**W3MoS8 (Imm2): dependence of the density on biaxial strain in the (010) plane**

Calculations with r2SCAN+D3(BJ) in VASP 6.6.1 were used to find the biaxial strain in the (010) plane that brings the density of W3MoS8 (Imm2) to 7.20 g/cm³ within 0.02 g/cm³. The computed settings are restricted to -3, -2, -1 and 0 %.

The first run, at 0 %, gives 6.97 g/cm³.

It is known that stretching a crystal usually lowers its density. As the value so far is too low, the next run used −1 % and yielded 7.09 g/cm³.

The last two results, connected by a straight line, meet the target at about −1.9 %. At −2 %, the closest available setting, the result is 7.20 g/cm³.

This meets the target within the tolerance, so the search terminates.